**Finding the pressure at which Si5Ge3 (Cm) has a given lattice parameter c**

Exercise: at which pressure does the lattice parameter c of Si5Ge3 (Cm) reach 6.696 Å, within 0.009 Å? We answer this with calculations using Tersoff in LAMMPS. The runs can be done at 0, 2, 4, 6 and 8 GPa. No other settings are possible.

We start at 0 GPa. The result is 6.743 Å. We have a value that is too high. It is known that pressure usually shortens the lattice parameters. This points to 2 GPa as the next setting. That run gives 6.695 Å.

At 2 GPa we get 6.695 Å. This is close enough to 6.696 Å. In total we made two runs. Between the runs, interpolation puts the exact value of 6.696 Å at about 1.96 GPa.